**Which of the crystals of space group P3m1 has the desired density**

Among 14 crystals of space group P3m1, the task is to identify a crystal whose density equals 8.8 g/cm³ within 0.2 g/cm³. Each candidate in turn is calculated with rev-vdW-DF2 in CP2K. The table below lists the candidates together with their mean atomic mass, which is already known.

| candidate | mean atomic mass (u) |
|---|---|
| GaB5As3P3 | 36.8 |
| Ge2Se3S | 69.0 |
| ScGe2SbTe5 | 105.6 |
| HfTaNbC3 | 81.4 |
| Al5InP6 | 36.3 |
| CuAgSnBi | 124.8 |
| SiGe3 | 61.5 |
| Si2Ge | 42.9 |
| ZrHfSnS6 | 64.5 |
| Si5Ge3PbC3 | 50.1 |
| ReW3Se4S4 | 98.5 |
| Al5InAs6 | 58.3 |
| NbSnSe2S2 | 72.3 |
| Al5InSb6 | 81.7 |

Earlier results suggest a useful rule for crystals of space group P3m1: where the mean atomic mass is higher, the density is mostly higher as well. The search followed this rule in choosing candidates.

As a starting point, ZrHfSnS6 is calculated, giving a density of 4.9 g/cm³.

This is too low, so a crystal with a higher mean atomic mass is tried next: ScGe2SbTe5, whose mean atomic mass is 105.6 u. It gives 5.8 g/cm³.

Since the result lies below the target, the next candidate should have a higher mean atomic mass. This is CuAgSnBi, with 124.8 u, and its calculation gives 8.8 g/cm³.

With this result the search is complete: this crystal is the one that was looked for, and it took three runs to find it.